The question here is at which biaxial strain in the (110) plane the mean nearest-neighbour distance of SrLaGaO4 (I4mm) reaches 2.092 Å, within 0.002 Å, and we answer it with PBEsol calculations in Quantum ESPRESSO. The settings open to us are -1.5, -0.75, 0, +0.75 and +1.5 %, and no runs are possible in between.

A first run at -1.5 % comes out at 2.083 Å. Our current value is too low. Physics points the way here: stretching a crystal usually moves its atoms apart. Following that, we moved to 0 % and obtained 2.103 Å.

From a straight line through the previous two points, the target should lie at roughly -0.83 %. Running at the nearest setting, -0.75 %, gives 2.093 Å. This meets the tolerance, and the search is finished.